# Exercise: the pressure that gives CaSnB2O6 (R-3) a chosen change in volume per atom

Exercise: at which pressure does the change in volume per atom of CaSnB2O6 (R-3) reach -4.36 %, within 0.60 %? Calculations with PBE in GPAW 26.7.0 answer this. The search is restricted to 4, 8, 12 and 16 GPa, since no other settings can be run.

At 12 GPa, the first run gives -8.56 %. One run below the target fixes no direction, so a second is made at 8 GPa, giving -6.15 %.

Drawing a straight line through the last two points puts the target near 5.0 GPa. We run the nearest setting, 4 GPa, and get -3.35 %. No setting meets the tolerance. The target -4.36 % lies between the results for the neighbours 4 GPa and 8 GPa, but neither is close enough. The nearer is 4 GPa, with -3.35 %, and a straight line between the two reaches -4.36 % at about 5.4 GPa.